The aim is a density of 3.213 g/cm³ for Mg2PN3 (Cmc2_1), within 0.010 g/cm³, and the setting to vary is the biaxial strain in the (100) plane. Each run is an HSE06 calculation in VASP. I can only run the calculation at -2.4, -1.2, 0, +1.2 and +2.4 %, so I will restrict the search to these settings.

I begin at 0 %, which gives 3.145 g/cm³. The current result is too low. I use the fact that stretching a crystal usually lowers its density, so −2.4 % is the natural next step. It gives 3.244 g/cm³. Drawing a straight line through the last two results, I expect the target near −1.6 %. I take the closest available setting, −1.2 %, and get 3.195 g/cm³. I cannot reach 3.213 g/cm³ with the settings available. The neighbours −2.4 % and −1.2 % bracket it without either being within the tolerance. My best choice is −1.2 %, with 3.195 g/cm³, and a straight line between the two results suggests about −1.6 %.